I looked for a density of 6.273 g/cm³, within 0.100 g/cm³, among 9 crystals that contain titanium. Each candidate was calculated in turn, using MACE-MPA-0 in MACE 0.3.16.

Here are the candidates with their known mean atomic masses:

```
candidate     structure  mean atomic mass (u)
TiTaW2           P4/mmm                 149.1
TiNbO4             Pmma                  34.1
Ti8C3N             C222                  36.1
TiAlCu2            P4mm                  50.5
ZrTiN2             P2/m                  41.8
Ti2Mo3             C2/m                  76.7
TiCo4Ge           P-6m2                  59.4
Ti2Mo2Si5Ge3       Amm2                  53.8
Ti7Al4Ag3          P4mm                  54.8
```

I chose by mean atomic mass. In earlier results for crystals that contain titanium, crystals with a higher mean atomic mass mostly have a higher density.

The first run was for Ti8C3N. It gave a density of 4.538 g/cm³.

Too low. Next was Ti2Mo2Si5Ge3, with a higher mean atomic mass of 53.8 u. The result was 6.276 g/cm³.

That matches 6.273 g/cm³ within the tolerance. This is the one. It took two runs.